Task: find the share of Se replaced by S that brings the Young's modulus of Ga2AgAsSe2 (I-4m2) to 72.2 GPa (tolerance 0.4 GPa). Method: PBEsol, program: VASP. Runs can be carried out at 0, 25, 50, 75 and 100 % and at no other setting.

Starting at 0 % gives 63.0 GPa. The first run used a setting at one end of the range, and its value was too low. Only settings on one side remain, so the next run uses 25 %. It gives 64.9 GPa. Since the last step fell short, 50 % is tried next. The result is 66.5 GPa.

The value moved toward the target but did not reach it. Going further, to 75 %, gives 69.5 GPa. Fitting a straight line to the last two runs gives roughly 98 %. The closest setting is 100 %, where the value is 71.9 GPa. The result lies within the tolerance, and the search stops here, after five runs.